The question is which biaxial strain in the (010) plane gives Si2Ge3Pb (C222) an in-plane stress of -1.4 GPa, within a tolerance of 0.3 GPa. Each step is a calculation with PET-OMAD-S, carried out in UPET 0.3.1. Runs are available at -3, -1.5, +1.5 and +3 % and at no other settings.

A first calculation at +3 % yields 2.3 GPa. It is known that more stretching needs more tensile stress. Since the value found so far is too high, the search shifts accordingly to -1.5 %, where the result is -1.4 GPa. That falls inside the tolerance, which brings the search to a close.